Target maximum atomic spin moment in films that contain palladium

Which of 13 films that contain palladium has a maximum atomic spin moment of 4.2 μB, within 0.1 μB? We calculate the maximum atomic spin moment for one candidate at a time with r2SCAN in VASP 6.6.1. Before these calculations, all structures had been relaxed with PBE. Earlier calculations provide the density of states near the Fermi level for all candidates, as listed here.

| candidate | crystal structure | film | DOS within 0.2 eV of the Fermi level (states/eV per atom) |
|---|---|---|---|
| Ni2Pd(10-10) | CdI2 type | 9.1 Å | 1.0 |
| MnCoPd2(110) | Pmmm | 4.4 Å | 0.5 |
| Ni3Pd2(100) | C2/m | 11.2 Å | 0.9 |
| FePd(11-20) | R-3m | 6.8 Å | 0.8 |
| Ni3Au3Pd2(111) | – | 8 Å, Au at the surface | 0.8 |
| Fe2Ni2Pd(100) | – | 7 Å, Pd at the surface | 0.8 |
| CoNi3Pd2(010) | Amm2 | 5.6 Å | 1.1 |
| Pd5Ru(10-10) | – | 14 Å, Ru at the surface | 1.1 |
| Co2Pd(11-20) | CdI2 type | 6.6 Å | 0.8 |
| FePd3(111) | Cu3Au type | 9.0 Å | 0.6 |
| Fe3Pd(111) | Cu3Au type | 6.5 Å | 1.1 |
| CoNiPd(11-20) | P3m1 | 3.9 Å | 0.9 |
| Ni3Pd(111) | Cu3Au type | 4.2 Å | 1.2 |

Among films that contain palladium, a higher density of states near the Fermi level mostly goes with a smaller maximum atomic spin moment. Earlier results show this, and the search uses it. The search begins with Ni3Au3Pd2(111), which gives 0.9 μB. Below the target, so we move to a lower density of states near the Fermi level. MnCoPd2(110) has 0.5 states/eV per atom and gives 4.2 μB. This is the one that was looked for. The search stops after two runs.